Screening chlorine-doped crystals for a target change in volume per atom

Which of 11 chlorine-doped crystals has a change in volume per atom of 5.00 %, within 0.10 %? To find out, we calculate the change in volume per atom for one candidate after another with PBEsol in VASP.

The table below collects the distance to the site's neighbours for every candidate, taken from earlier calculations.

| candidate | crystal structure | defect | mean distance to neighbours (Å) |
|---|---|---|---|
| CdHg2Te2Se | P3m1 | Cl-doped, cell of 24 atoms | 2.96 |
| TaWMoN3 | P3m1 | Cl-doped, cell of 24 atoms | 2.41 |
| Al2O3 | C2/m | Cl-doped, cell of 30 atoms | 2.25 |
| Ca4Te3Se | Pm-3m | Cl-doped, cell of 32 atoms | 3.25 |
| BN | zinc blende | Cl-doped, cell of 32 atoms | 1.99 |
| AlGaO3 | R32 | Cl-doped, cell of 40 atoms | 2.26 |
| WSb2O6 | P-1 | Cl-doped, cell of 36 atoms | 2.39 |
| HfTi3O8 | C222 | Cl-doped, cell of 36 atoms | 2.43 |
| ReW2O9 | Cmmm | Cl-doped, cell of 24 atoms | 2.48 |
| TaNbO5 | Pmc2_1 | Cl-doped, cell of 28 atoms | 2.59 |
| LiF | wurtzite | Cl-doped, cell of 36 atoms | 2.25 |

Since earlier results for chlorine-doped crystals show that those with a larger distance to the site's neighbours mostly have a smaller change in volume per atom, we let the distance to the site's neighbours guide which candidate comes next.

For Cl-doped Al2O3, the first candidate, the calculation yields 5.32 %. The target lies below this value. The next crystal should have a larger distance to the site's neighbours, and Cl-doped AlGaO3, at 2.26 Å, is chosen. Its result is 5.05 %. This is the crystal we were looking for, so the search ends here, after two runs.